## Tuning the minimum direct gap of KF (rock salt) by biaxial strain in the (111) plane

We want the biaxial strain in the (111) plane at which KF (rock salt) has a minimum direct gap of 5.84 eV, with a tolerance of 0.01 eV. Each run is a PBE calculation in Quantum ESPRESSO 7.5. Only the following settings can be used in a run: 0, +1.2, +2.4 and +3.6 %.

The first run, at 0 %, gives 6.00 eV. The result of the first run, made at the edge of the range of settings, was above the target. This leaves settings on one side only. Of these, +2.4 % is run next, with the result 5.83 eV. The value is close enough to the target of 5.84 eV, so no further run is needed. An interpolation between the runs places exactly 5.84 eV at about +2.26 %.